We look for a crystal among 8 crystals of two elements whose product of resistivity and mean free path is 7.973 ×10⁻¹⁶ Ω m², to within 0.300 ×10⁻¹⁶ Ω m². Each candidate is calculated separately with WC, using SIESTA 5.4.2. Before these calculations, all structures were relaxed with PBEsol. The following table gives, for each candidate, the Fermi velocity as found in earlier calculations.

```
candidate,mean Fermi velocity (×10⁵ m/s)
Li2Pt (P6/mmm),8.2
AlRu (WC type),6.1
Cu2Ru (Immm),3.7
Li2Pd (P6/mmm),8.6
CuRu (WC type),3.7
Cu2Ag (Immm),10.9
Li2Ag (P6/mmm),8.0
Cu2Rh (Immm),3.1
```

For crystals of two elements, earlier results indicate that the product of resistivity and mean free path is mostly larger when the Fermi velocity is higher. The next candidate is chosen with this in mind.

We begin with Cu2Rh. Result: 7.318 ×10⁻¹⁶ Ω m². Since we are below the target, we move to a higher Fermi velocity. Cu2Ru, at 3.7 ×10⁵ m/s, gives 5.850 ×10⁻¹⁶ Ω m². Contrary to the rule of thumb, Cu2Ru took us further from the target. The Fermi velocity evidently does not decide everything, and the search goes on. We are below the target and go to a higher Fermi velocity: the calculation for AlRu, with a Fermi velocity of 6.1 ×10⁵ m/s, yields 7.848 ×10⁻¹⁶ Ω m². This is within tolerance: AlRu, with 7.848 ×10⁻¹⁶ Ω m² (target 7.973 ×10⁻¹⁶ Ω m², three runs in total).